This page tracks a search for the biaxial strain in the (001) plane that brings the density of YNiSb (half-Heusler) to 6.66 g/cm³ within 0.02 g/cm³, with each run done in CP2K 2026.2 at the PBE level. Only the settings 0, +1.2, +2.4 and +3.6 % are available for runs, so the search is limited to these.

At 0 %, the first calculation yields 6.90 g/cm³.

Our current value is too high. Physics points the way here: stretching a crystal usually lowers its density. Following that, we moved to +1.2 % and obtained 6.77 g/cm³.

Drawing a straight line through the last two results puts the target near +2.2 %, so we run at +2.4 %, the closest setting available, and get 6.65 g/cm³.

This meets the tolerance, and the search is finished.